Finding the biaxial strain in the (111) plane at which the phonon-limited electron mobility at 300 K normal to the strained plane of ZnSe (zinc blende) is 878.31 cm²/(V s), within 8.00 cm²/(V s), took several PBEsol calculations in Quantum ESPRESSO, which I describe below. The mobility also draws on other calculations: HSE06 bands from VASP, and GGA electron–phonon couplings from Quantum ESPRESSO. Runs are possible only at -2, -1, 0, +1 and +2 %, so that is the set of settings to choose from.

The first run, at 0 %, gave 799.41 cm²/(V s). The value was too low. A single run says nothing about the direction, so the second run went to +1 %, where the result was 755.50 cm²/(V s). From a linear estimate based on the last two runs, the target should lie near −1.8 %, so I went to the nearest available setting, −2 %, and got 876.99 cm²/(V s). Since this lies within the tolerance, the search was complete after three runs.